### Matching a desired shear modulus within a set of crystals of space group P4/mmm

In this example we ask which of 10 crystals of space group P4/mmm has a shear modulus of 81 GPa, within 4 GPa. The shear modulus is calculated for one candidate at a time, using PET-OMat-S in UPET.

We start from earlier calculations, which provide the volume per atom of each candidate. The following table summarizes them.

```
candidate      volume per atom (Å³)
Cs2CdPbBr2Cl4                 35.67
ZrHfCN                        12.34
InPd2Sb                       18.93
GeSnTeS                       26.92
Al4NiPd                       16.34
Fe2CoPt5                      14.33
Sr2NbAlO6                     12.46
Ni7CuC2                       10.42
Ti2RhRu                       14.77
TiAlAg2                       16.94
```

For crystals of space group P4/mmm, earlier results suggest a simple rule: where the volume per atom is larger, the shear modulus is mostly lower. We let this rule guide the search.

Our starting candidate is Sr2NbAlO6, whose shear modulus is found to be 105 GPa. Since the value is too high, the next candidate should have a larger volume per atom. We take Al4NiPd (16.34 Å³) and find 54 GPa. If we draw a straight line through the last two results, we expect the target near a volume per atom of 14.29 Å³. The closest remaining crystal is Fe2CoPt5 (14.33 Å³), which yields 91 GPa. A linear estimate from the last two results suggests a volume per atom of roughly 14.87 Å³. Among those left, Ti2RhRu is the nearest, at 14.77 Å³. Its result is 62 GPa. After four runs, the search can be brought to a close. The results so far, read together with the guiding rule, place the volume per atom of the wanted crystal between 14.33 Å³ and 14.77 Å³. None of the candidates not yet tried lies in this interval. The nearest value obtained was that of Fe2CoPt5, at 91 GPa.